The question is which pressure gives CO2 (P4_2/mnm) a minimum direct gap of 12.299 eV, within 0.004 eV. It was answered by calculations with DD-r2SCANH in VASP 6.6.1. The geometries used here come from an earlier relaxation with HSE06+D3, not with the method that produced the tabulated values. Bear in mind that we can only look at 0, 0.5, 1, 1.5 and 2 GPa, since those are the settings for which runs can be done here.

The first run, at 2 GPa, gives 12.291 eV. The first run sat at one end of the available settings and its value came out too low. That leaves only the settings on one side, so the next run uses 1.5 GPa, which gives 12.310 eV. Neither 1.5 GPa nor 2 GPa gives a result within the tolerance, although these two neighbours enclose the target of 12.299 eV. A straight line between their results reaches the target near 1.79 GPa. The best available setting is 2 GPa, which gives 12.291 eV.